The task is to find which of 11 crystals of space group Pmn2_1 has a shear modulus of 42.15 GPa, within 5.00 GPa. We calculate the shear modulus for one candidate at a time with PBEsol in Quantum ESPRESSO. From earlier calculations we already know the volume per atom of every candidate. The values are collected here:

| candidate | volume per atom (Å³) |
|---|---|
| B2PN | 8.6 |
| FeSeS | 14.4 |
| Al2AsP | 21.6 |
| ZnBeO2 | 9.0 |
| GaInS2 | 21.3 |
| InHO2 | 9.8 |
| AlHO2 | 7.0 |
| GaHO2 | 7.8 |
| AlInAs2 | 25.3 |
| NiPdSi2 | 13.2 |
| HgCdSe2 | 28.6 |

We can use a trend from earlier results here. For crystals of space group Pmn2_1, those with a larger volume per atom mostly have a lower shear modulus.

The search begins with NiPdSi2. Its shear modulus is 69.77 GPa. That is too high, so we move to a crystal with a larger volume per atom: FeSeS, at 14.4 Å³. It gives 117.09 GPa. The result for FeSeS breaks the rule of thumb, a reminder that the volume per atom is not the only factor. The search continues. We are above the target. The next crystal, Al2AsP, has a larger volume per atom (21.6 Å³) and gives 41.12 GPa. With this result, the crystal we were after has been found.